## The lattice parameter a across crystals with the wurtzite structure: looking for a given value

This section searches 10 crystals with the wurtzite structure for one with a lattice parameter a of 2.69 Å. A deviation of 0.05 Å is allowed. Each candidate is calculated separately with PBEsol in VASP 6.6.1. The following table gives the mean atomic mass of each candidate, which is already known.

| candidate | mean atomic mass (u) |
|---|---|
| CuCl | 49.5 |
| BeO | 12.5 |
| VN | 32.5 |
| AgCl | 71.7 |
| GeSn | 95.7 |
| HgSe | 139.8 |
| BP | 20.9 |
| TaAs | 127.9 |
| ZrAs | 83.1 |
| AuCl | 116.2 |

Earlier results for crystals with the wurtzite structure show a trend. Those with a higher mean atomic mass mostly have a larger lattice parameter a. We use this to guide the choice. First, BP is calculated. The result is 3.18 Å. This is too high. The next choice is BeO, which has a lower mean atomic mass of 12.5 u. Its result is 2.70 Å. The target of 2.69 Å is met within the tolerance. The search over crystals took two runs.